**The strain along [010] under uniaxial stress at which FeRuTe4 (P2/m) reaches a chosen density**

The aim of this search is to find the strain along [010] under uniaxial stress at which the density of FeRuTe4 (P2/m) reaches 8.82 g/cm³, within 0.01 g/cm³. The question is answered with LDA calculations in the unnamed plane-wave code. The calculations are possible at the settings -1, 0, +1 and +2 % and at no others.

At 0 %, the first run gives a value of 8.78 g/cm³. So far the value is too low. Since stretching a crystal usually lowers its density, the next setting should lie on the side that corrects this, and −1 % was chosen. It gave 8.82 g/cm³. This is close enough to the target to end the search, which took two runs in total.